### Screening of crystals that contain oxygen for a wanted density

Calculations with HSE06 in the unnamed code are made for one candidate at a time, to find which of 14 crystals that contain oxygen has a density of 4.289 g/cm³ within 0.200 g/cm³.

Values of the mean atomic mass are known for all candidates and are summarised below.

```
candidate,structure,mean atomic mass (u)
MoO3,P4/ncc,36
InIrO4,I4_1md,62
Ba2GeO4,I4/mmm,59
Sc3ZnO,Pm-3m,43
BaYFe2O5,P4/mmm,46
LaNbO4,I4_1/a,49
BeO,rock salt,13
VPbO2,R-3m,73
NiPdO2,R-3m,49
ZnO,R3m,41
La2BiO2,I4/mmm,104
TiO2,I4_1/amd,27
LuTaO4,Cmc2_1,70
La2MnCdO6,R-3,54
```

Earlier results for crystals that contain oxygen indicate that a higher mean atomic mass mostly comes with a higher density, and the candidates are chosen with this in mind. For InIrO4, taken first, the density is found to be 8.831 g/cm³. The value lies above the target. The next candidate, BeO, has a lower mean atomic mass (13 u) and yields 3.544 g/cm³. With a straight line through the last two results, the target is placed at a mean atomic mass of about 20 u. Of the candidates left, TiO2 is nearest, at 27 u, and the result is 3.913 g/cm³. From a linear estimate through the last two results, the target corresponds to a mean atomic mass of about 41 u. The closest remaining candidate is ZnO, with 41 u, which yields 5.659 g/cm³. A mean atomic mass of about 30 u is estimated for the target by a straight line through the last two points. MoO3, with 36 u, comes nearest and yields 4.257 g/cm³. The target of 4.289 g/cm³ is met by MoO3, with 4.257 g/cm³, after five runs.